We have 14 crystals that contain molybdenum. We look for one with a Young's modulus of 304.07 GPa, within 10.00 GPa. Each candidate is calculated separately with MACE-MPA-0, using MACE 0.3.16. We already know the volume per atom of every candidate from earlier calculations. The values are as follows.

```
candidate	volume per atom (Å³)
HfMoSi4 (F222)	14.879
CrMoP2 (P-6m2)	13.451
CrMoSiGe (P2_1)	14.351
TaNbMo (P3m1)	17.261
CuMo (P4/mmm)	13.897
Zr2HfMoN4 (Cm)	11.874
Al3Ru4Mo (I4/mmm)	14.001
FeCo3Cu3Mo (P-4m2)	11.878
Mo3SiGe5 (C2)	15.091
Ta3CrMo2N6 (P3m1)	10.257
WMoB4 (P-3m1)	9.304
Co2RuMo (P4/mmm)	12.551
Ta2MoN3 (R32)	10.618
WMoSi4 (Cmmm)	13.535
```

Among crystals that contain molybdenum, a larger volume per atom mostly goes with a lower Young's modulus. This is known from earlier results, and it guides our choice.

1. We start with CrMoSiGe. The result is 235.14 GPa.
2. The result lies below the target. So we turn to Co2RuMo, which has a smaller volume per atom of 12.551 Å³. Its value is 335.41 GPa.
3. By a linear estimate, the target needs a volume per atom of about 13.114 Å³. The nearest crystal left is CrMoP2, with 13.451 Å³. Its value is 306.56 GPa.

The search ends here, since this crystal is the one we looked for.